Finding the biaxial strain in its plane that gives ZrTaSe4 (single layer) a chosen mean nearest-neighbour distance

We seek the biaxial strain in its plane at which ZrTaSe4 (single layer) has a mean nearest-neighbour distance of 2.6403 Å, within 0.0009 Å. The calculations use PET-OMat-S in UPET. We can run the calculation at 0, +0.8, +1.6 and +3.2 %, and at no other setting.

The search begins at 0 %. This gives 2.6307 Å. The value so far is too low. We know that stretching a crystal usually moves its atoms apart. The next setting is therefore +0.8 %. It gives 2.6351 Å. The linear estimate from the last two runs is about +1.75 %. We run the nearest setting, +1.6 %. The result is 2.6398 Å. The result is close enough to 2.6403 Å. No further run is needed.